The question is which of 12 crystals that contain bromine has a minimum direct gap of 2.33 eV, within 0.10 eV. I calculated the minimum direct gap for one candidate at a time, with PBE+D3(BJ) in ABINIT 10.8.3.

Here is the formation energy of each candidate, taken from earlier calculations.

| candidate | formation energy (eV/atom) |
|---|---|
| CaMgBr2Cl2 (Cm) | -2.1365 |
| BiSBr (Pnma) | -0.7383 |
| As2IBrO2 (P4mm) | -0.7261 |
| Bi2IBrO2 (P4mm) | -1.2139 |
| MgBr2 (CdI2 type) | -1.7424 |
| Cs2SnBr6 (Fm-3m) | -1.5152 |
| Sb2IBrO2 (P4mm) | -1.0770 |
| HgIBr (P-4m2) | -0.5982 |
| MgHgBr2Cl2 (Cm) | -1.2618 |
| MgPbBr2Cl2 (Cm) | -1.5059 |
| MgCdBr2Cl2 (Cm) | -1.5061 |
| MgB2Br8 (P-3m1) | -0.7562 |

The choice was guided by earlier results for crystals that contain bromine. In those, a higher formation energy mostly came with a smaller minimum direct gap.

CaMgBr2Cl2 came first. Its minimum direct gap is 4.47 eV. Too high, so I picked Bi2IBrO2, whose formation energy is higher at -1.2139 eV/atom. Its result is 2.00 eV. The linear estimate from the last two results points to a formation energy near -1.3372 eV/atom. The closest remaining candidate is MgHgBr2Cl2, with -1.2618 eV/atom. Its result is 2.29 eV. With 2.29 eV, MgHgBr2Cl2 is within the tolerance. The search ended after three runs.